**Finding the biaxial strain in the (001) plane at which LuZn (CsCl type) reaches a given mean nearest-neighbour distance**

Using r2SCAN in GPAW 26.7.0, we search for the biaxial strain in the (001) plane at which the mean nearest-neighbour distance of LuZn (CsCl type) lies within 0.001 Å of 2.977 Å. In this exercise the calculations can be carried out only at the settings -2.4, -1.6, -0.8 and 0 %, so the answer must be chosen from among these values.

The first run, at 0 %, gives 2.996 Å.

At this stage the value is too high. It is known that stretching a crystal usually moves its atoms apart, and so the setting -0.8 % should bring the value closer to the target. The run gives 2.989 Å.

Drawing a straight line through the last two results, we expect the target near -2.17 %. We therefore run at -2.4 %, the closest setting available, and obtain 2.974 Å.

The target therefore lies between the results at -2.4 % and -0.8 %, so the next run is at -1.6 %, which lies between them. It gives 2.981 Å.

No available setting meets the tolerance. The target of 2.977 Å lies between the results for the neighbouring settings -2.4 % and -1.6 %, but both miss it by too much. Of the two, -2.4 % comes closest, giving 2.974 Å, and a straight-line interpolation between them places the target at about -2.06 %.